For PtSnS4 (P-3m1), we ask which biaxial strain in the (0001) plane gives a minimum direct gap of 1.07 eV, with a tolerance of 0.01 eV, and answer it with LDA runs in Elk. The geometries used here come from earlier relaxations with PBE+D3(BJ). Runs can be performed at -1, 0, +1 and +2 %, but not at any intermediate setting.

We start at 0 %, which gives 1.21 eV. The value is above the target. A second run at +2 % is needed to find the direction, and gives 1.04 eV. The results at 0 % and +2 % bracket the target. At +1 %, between the two, we obtain 1.09 eV. The target of 1.07 eV lies between the results for +1 % and +2 %, which are neighbouring settings, but neither is within the tolerance. The closest is +1 %, with 1.09 eV. A straight line between the two results reaches the target at about +1.4 %.